The search described below seeks the strain along [100] under uniaxial stress at which Li5TaO5 (C2/m) has a volume per atom of 10.05 Å³, within 0.01 Å³, with every run done with vdW-DF-cx in SIESTA 5.4.2. Runs are available at -0.75, 0, +0.75 and +1.5 % and at no other settings, which means the setting in question can only be one of these.

Starting at −0.75 %, the calculation gives 9.90 Å³.

It is known that stretching a crystal usually gives it more volume. With the current value too low, this pointed the search toward 0 %, and the run there gave 9.95 Å³.

A straight line through the last two runs reaches the target at about +1.50 %, so the nearest available setting, +1.5 %, is taken next and gives 10.05 Å³.

Since the value is within the tolerance, the search ends at this run, having used three runs in total.